## Formation energy across crystals that contain barium: search for a target value

Using VASP 6.6.1 with r2SCAN, candidates from 17 crystals that contain barium are calculated one by one until one has a formation energy of −1.92 eV/atom within 0.09 eV/atom.

Earlier calculations give the volume per atom of each candidate:

```
candidate    structure  volume per atom (Å³)
BaTaPO2         P4/mmm                  17.2
BaHfTi2O7         Imma                  12.3
Ba2ScTaO6         Amm2                  14.1
BaCaHf2O6         I4mm                  14.1
BaCaNb2O6         Amm2                  13.3
Ba2CoWO6         Fm-3m                  13.2
BaSn2AsP          P4mm                  34.3
BaPbO2          P4/mmm                  19.6
BaMgTe2O7         Ama2                  14.1
Ba3SbN        P6_3/mmc                  33.3
Ba2ZrTiSe6       Fm-3m                  27.4
Ba2SO               Cc                  28.7
Ba2Ca2BiAsS       I4mm                  34.5
BaTa2PbO6       P4/mmm                  13.6
Ba2NF            P-3m1                  22.2
BaCd3O4           Cmmm                  18.0
BaCoO3        P6_3/mmc                  13.0
```

Earlier results for crystals that contain barium show that those with a larger volume per atom mostly have a higher formation energy. This guides the choice.

For Ba2ZrTiSe6, the first candidate, the formation energy is −1.77 eV/atom. That is too high, so a crystal with a smaller volume per atom is next: Ba2NF, whose volume per atom is 22.2 Å³. It gives −2.00 eV/atom. This crystal is the one sought, matching −1.92 eV/atom. The search ends after two runs.